This problem asks for the biaxial strain in the (001) plane that brings the volume per atom of MgNi3C (Pm-3m) to 10.915 Å³, within 0.020 Å³. Each run is a MACE-MPA-0 calculation in MACE. A run may be performed at each of the settings -3, -2, -1 and 0 %, but at no other setting.

A first run is made at -3 %. It gives 10.632 Å³. The current value is too low. It is known that stretching a crystal usually gives it more volume, so the search continues with -2 %, which yields 10.773 Å³. A linear estimate from the last two results places the target at about -1.0 %. The closest setting available, -1 %, gives 10.920 Å³. The target is thus met within the tolerance, and the search concludes after three runs.